For BaPd2As2 (P4/mmm), the share of As replaced by Bi is varied until the volume per atom is within 0.3 Å³ of 23.4 Å³. The runs use PBEsol in GPAW. Results can be obtained for 0, 25, 50, 75 and 100 %, and for no setting in between or beyond.

The search begins at 25 %, which gives 22.8 Å³. The value is too low. A single run gives no direction, so a second run follows at 75 %, giving 25.5 Å³. With the target bracketed by 25 % and 75 %, the next setting is 50 %. The result is 24.1 Å³. No setting meets the target. 25 % and 50 % are neighbouring settings whose results bracket 23.4 Å³, but neither lies within the tolerance. The closer one is 25 %, with 22.8 Å³. A straight line between the two results reaches 23.4 Å³ at about 37 %.